A target elastic constant C44 among crystals of space group P3m1

Among 11 crystals of space group P3m1, which one reaches an elastic constant C44 of 37.9 GPa, within 6.0 GPa? We calculate the elastic constant C44 with SevenNet-l3i5 in SevenNet 0.13.0, candidate by candidate.

The following table lists the volume per atom of the candidates. All values come from earlier calculations.

```
candidate    volume per atom (Å³)
Zr3WMo2N6                  11.331
AlB2As3                    16.396
Ti2VCN2                     9.420
Ti2NbAs2C                  15.054
Co2NiRh                    11.917
Ti2NbCN2                   10.270
Al3NiAg                    15.801
SrAl2GaAs                  24.071
Zr3Si5C8                   12.799
Ti2Co2NiSi4                14.084
MgBe3O4                     8.221
```

Earlier results on crystals of space group P3m1 help here. Where the volume per atom is larger, the elastic constant C44 is mostly lower. The next candidate is chosen on this basis.

Starting with Ti2NbAs2C, we obtain 79.8 GPa. Above the target, so we move to a larger volume per atom. AlB2As3 (16.396 Å³) yields 30.7 GPa. Drawing a straight line through the last two results gives about 16.199 Å³ for the volume per atom. Of those left, Al3NiAg (15.801 Å³) is nearest: 33.8 GPa. This crystal is the one sought. The search took three runs.